The task is to find which of 12 films with (111) faces has a surface energy of 3.48 J/m², within 0.09 J/m². The surface energy is calculated for one candidate at a time, with PET-OMat-S in UPET.

The table shows the mean nearest-neighbour distance for each candidate. These values were obtained in earlier calculations.

```
candidate     crystal structure    film  mean nearest-neighbour distance (Å)
AlCu3(111)           Cu3Au type   8.5 Å                               2.5778
Ta(111)                     bcc   7.6 Å                               2.6981
Ag2Ru(111)         antifluorite   3.6 Å                               2.6230
Ti2Ni(111)         antifluorite  13.3 Å                               2.5035
K2PtBr6(111)              Fm-3m   6.1 Å                               2.7101
TiPt3(111)           Cu3Au type   9.0 Å                               2.6576
FeNi3(111)           Cu3Au type   6.1 Å                               2.4716
SrF2(111)              fluorite   6.8 Å                               2.5041
MnNi3(111)           Cu3Au type   8.2 Å                               2.4867
Ag3Pt(111)           Cu3Au type   4.6 Å                               2.8035
Cr(111)                     bcc   4.9 Å                               2.2504
CuRu3(111)           Cu3Au type   8.6 Å                               2.5663
```

Within films with (111) faces, the surface energy is mostly lower where the mean nearest-neighbour distance is larger. This rule from earlier results directs the search.

Candidate 1 is AlCu3(111), with a surface energy of 1.32 J/m².

The value is below the target. The next candidate should have a smaller mean nearest-neighbour distance. FeNi3(111) has 2.4716 Å, and it gives 2.11 J/m².

By a straight line through the last two points, the target lies near a mean nearest-neighbour distance of 2.2874 Å. Of the candidates left, Cr(111) is closest, with 2.2504 Å. It yields 3.43 J/m².

This value is close enough to the target. No further crystal is checked.